For TaC (rock salt), we look for the pressure that gives a lattice parameter a of 4.359 Å within 0.003 Å. Each run is a calculation with LDA in GPAW. Calculations can be carried out only at the following settings: 0, 4, 8, 12 and 16 GPa.

At 0 GPa, the calculation yields 4.411 Å.

The value obtained so far is too high. Since pressure usually shortens the lattice parameters, the next run uses 4 GPa, which gives 4.395 Å.

A linear estimate from the last two runs places the target near 13.0 GPa. We therefore run at 12 GPa, the closest setting available, and obtain 4.365 Å.

The last step went in the right direction but not far enough, so the next run is made further on, at 16 GPa. It gives 4.351 Å.

The settings 12 GPa and 16 GPa are neighbours, and the target of 4.359 Å lies between their results, but neither result is within the tolerance. The closer of the two is 12 GPa, with 4.365 Å. A straight line between the two results reaches the target at about 13.7 GPa.